**How to pick, from crystals of space group F-43m, a crystal with a given density**

Suppose we need a crystal with a density of 3.37 g/cm³, within 0.20 g/cm³, and we have 11 crystals of space group F-43m to choose from. The density is calculated with PET-OMat-S+D3(BJ) in UPET 0.3.1, one candidate at a time. Before calculating anything, we collect the known mean atomic mass of every candidate in a table.

```
candidate,mean atomic mass (u)
RbClO4,30.82
BaSrMnWO6,55.97
Al5AgS8,35.66
CsKMnH6,25.89
KSrHfBiO6,61.02
RbLaMgMoO6,44.06
CsNaMnH6,24.10
BeMoO4,28.16
MgZnIn4O8,48.35
CsRbMnH6,31.04
Al5CuS8,32.50
```

We can let earlier results guide the search. Among crystals of space group F-43m, those with a higher mean atomic mass have mostly also shown a higher density.

A first calculation for BeMoO4 gives 2.37 g/cm³.

To bring the value up toward the target, we pick a crystal with a higher mean atomic mass, namely Al5AgS8 with 35.66 u. It yields 3.26 g/cm³.

So this is the crystal we were looking for, with a result close enough to 3.37 g/cm³. The search took two runs.